The search covers 12 crystals that contain sodium, with a target band gap of 4.599 eV and a tolerance of 0.200 eV. The band gap of one candidate at a time is calculated with WC in FLEUR. The crystal structures had been relaxed beforehand with PBE.

The candidates and their known mean atomic mass are as follows.

| candidate | mean atomic mass (u) |
|---|---|
| Na2S (P6_3/mmc) | 26.01 |
| Na4AsI (I4/mmm) | 48.96 |
| Rb2NaBiCl6 (P4/mmm) | 61.56 |
| Na2TaNbO6 (Fm-3m) | 41.58 |
| Na4I3Cl (Pm-3m) | 63.51 |
| Na2LiBi3S6 (P2/m) | 72.68 |
| Na3Li2Cl5 (C2/m) | 26.01 |
| KNaNbBiO6 (Pmmm) | 46.00 |
| CsKNa2Au4 (Pmmm) | 125.73 |
| NaAlH4 (I4_1/a) | 9.00 |
| NaLuO2 (I4_1/amd) | 57.49 |
| NaLiSe (half-Heusler) | 36.30 |

The choice of candidates follows a trend seen in earlier results for crystals that contain sodium, where a higher mean atomic mass mostly goes with a smaller band gap.

The search starts with Na4I3Cl, which gives 3.696 eV. With the result too low, the search turns to a lower mean atomic mass. Na4AsI, with 48.96 u, gives 0.000 eV. The result for Na4AsI moved away from the target, contrary to the working rule, so the mean atomic mass does not determine the outcome alone. The search continues. Since the value falls short of the target, a crystal with a lower mean atomic mass is chosen next. This is NaAlH4, at 9.00 u, which gives 4.470 eV. The search ends here, since this crystal meets the target within the tolerance.